Which of 9 crystals of space group P-43m has a density of 3.286 g/cm³, within 0.090 g/cm³? We calculated the density with PET-MAD-S 1.6 in UPET, one candidate at a time.

Below, each candidate is listed together with its known mean atomic mass.

```
candidate  mean atomic mass (u)
Na3CuI4                      80
ZnCd3S4                      66
ZnCd3Te4                    114
MgCd3Se4                     85
Zn3CdTe4                    102
Y3AlN4                       44
ZnCd3Se4                     90
Mg3Sb2P4                     49
AlIn3P4                      62
```

Earlier results establish a tendency within crystals of space group P-43m: those with a higher mean atomic mass mostly have a higher density. The candidates were chosen with this in mind.

We began with ZnCd3Te4, for which the density is 5.673 g/cm³. To lower the result, we selected a crystal with a lower mean atomic mass: Mg3Sb2P4, at 49 u. Its calculation yields 3.246 g/cm³. The result lies within the tolerance, and this crystal is therefore the one sought.